**Maximum zone-centre phonon frequency without LO shift across crystals of three elements: search for a target value**

Among 14 crystals of three elements, I searched for one whose maximum zone-centre phonon frequency without LO shift is 145.9 cm⁻¹ to within 20.0 cm⁻¹. Each candidate was calculated separately with rev-vdW-DF2 in CP2K. From earlier calculations I already have the volume per atom for every candidate, as shown in the following table.

```
candidate,structure,volume per atom (Å³)
InAlSb2,P-4m2,33.072
Si3Ge5Pb2,I-4m2,26.220
Li2ZnIr,F-43m,13.366
Cs3RbI4,Im-3m,46.560
YSc2N3,Immm,12.507
YAlN2,R-3m,11.565
Ge2SeS,R-3m,21.805
ZrSiC2,Pmm2,12.636
AlAuTe2,I-42d,30.775
BaPd2P2,P4/mmm,20.920
InAuTe2,I-42d,34.495
Cd5Te4Se,I4/mmm,27.786
TaSnSe4,P-6m2,24.061
Sc4GeTe7,P-3m1,29.779
```

To choose among the candidates, I rely on earlier results for crystals of three elements, which show that those with a larger volume per atom mostly have a lower maximum zone-centre phonon frequency without LO shift.

I started with Sc4GeTe7 and obtained 253.3 cm⁻¹. The result is above the target. Next came InAuTe2, with a larger volume per atom of 34.495 Å³, which gave 159.1 cm⁻¹. With this result inside the tolerance, I have found the crystal, after two runs.